Determination of the share of Pd replaced by Au at which Pd (fcc) attains a prescribed volume per atom

It is asked at which share of Pd replaced by Au the volume per atom of Pd (fcc) reaches 15.1 Å³, within 0.1 Å³. The question is answered by calculations with PBEsol in SIESTA. The settings open to calculation are restricted to 0, 25, 50, 75 and 100 %.

The search is begun at 0 %, where 14.5 Å³ is obtained.

A value that is too low was obtained in the first run, which used the end point of the range of settings. The remaining settings all lie on one side of it, and 25 % is taken next. It gives 15.1 Å³.

This is within the tolerance, and the search ends.